The question is which of 10 crystals that contain rubidium reaches a band gap of 5.45 eV, give or take 0.20 eV. Each candidate gets its own HSE06@PBE calculation in GPAW. For the structures, we started from ones relaxed with PBEsol.

For guidance, this is the known mean atomic mass of each candidate:

```
candidate,mean atomic mass (u)
Rb3TaO8 (I-42m),47.1
Rb2NaYCl6 (Fm-3m),49.6
RbCSN (Pbcm),35.9
Rb2MgZnF6 (P4/mmm),37.5
Rb5NaSe3 (P-62m),76.4
Rb2TeCl6 (Fm-3m),56.8
RbYCdAs2 (Cmc2_1),87.3
RbLiF2 (C2/c),32.6
Rb2TlSbCl6 (Fm-3m),71.0
Cs2RbI3 (I4/mmm),122.0
```

Looking at earlier results for crystals that contain rubidium, we see that a higher mean atomic mass usually comes with a smaller band gap. That tells us where to look.

The first candidate is Rb5NaSe3, which gives 1.92 eV. This is too low. A crystal with a lower mean atomic mass is next. This is RbCSN, with a mean atomic mass of 35.9 u. It gives 5.27 eV. This one meets the target of 5.45 eV within the tolerance, which makes it the crystal we were after.